Using the unnamed code with HISS, we calculate the band gap of 10 crystals that contain indium, one at a time, until one reaches 4.9 eV within 0.1 eV.

The candidates and their known mean atomic mass are as follows.

\begin{tabular}{lr}
\hline
candidate & mean atomic mass (u) \\
\hline
In6SbAs4P (P3m1) & 95.1 \\
Ti2In (P6\_3/mmc) & 70.2 \\
MgGaInO4 (R3m) & 39.0 \\
Zn3In3As2PTe3 (Cm) & 92.0 \\
Al2In2P3N (Pmm2) & 48.8 \\
In2BiSb (P-4m2) & 140.1 \\
Y2Sc2InN5 (C2/m) & 45.3 \\
AlGaIn2Te4 (I-42m) & 104.6 \\
In2Ni2SnSb (P-4m2) & 97.9 \\
InAuSe2 (R-3m) & 117.4 \\
\hline
\end{tabular}

Since earlier results for crystals that contain indium mostly pair a higher mean atomic mass with a smaller band gap, we choose candidates accordingly. The first result, for Ti2In, is 0.0 eV. The result is below the target. Next is Y2Sc2InN5, with a lower mean atomic mass of 45.3 u, giving 2.3 eV. Since the value falls short, we try MgGaInO4, whose mean atomic mass is lower at 39.0 u. It gives 4.9 eV. The search ends here, since this crystal is the one that matches 4.9 eV.